The task was to find which of 12 crystals that contain palladium had a mean nearest-neighbour distance of 2.5535 Å, within 0.0200 Å. The mean nearest-neighbour distance was calculated with PBE in VASP 6.6.1 for one candidate at a time.

The known mean atomic mass of each candidate is given below.

| candidate | mean atomic mass (u) |
|---|---|
| Ni5Pd (C2/m) | 66.6 |
| Ni2PdPt (R3m) | 104.7 |
| NiPdSi (half-Heusler) | 64.4 |
| Pd3PtSiGe3 (Imm2) | 95.0 |
| PdPtTe2 (C2/m) | 139.2 |
| K2PdF4 (I4/mmm) | 37.2 |
| Ni3Pd2PtSi2 (Pm) | 80.0 |
| CoPd2RuSi8 (P2/m) | 49.8 |
| NiPd2PtGe4 (Pm) | 94.6 |
| MnFePdPt5 (Amm2) | 149.1 |
| TiPd3 (Cu3Au type) | 91.8 |
| NdPdBi (half-Heusler) | 153.2 |

Earlier results for crystals that contain palladium showed that those with a higher mean atomic mass mostly had a larger mean nearest-neighbour distance, and this guided the choice of candidates.

1. First, MnFePdPt5 was calculated, giving a mean nearest-neighbour distance of 2.7505 Å.
2. That was too high, so a crystal with a lower mean atomic mass came next: Ni2PdPt, whose mean atomic mass was 104.7 u. It gave 2.5407 Å.

With this result close enough to 2.5535 Å, the search among the crystals was complete.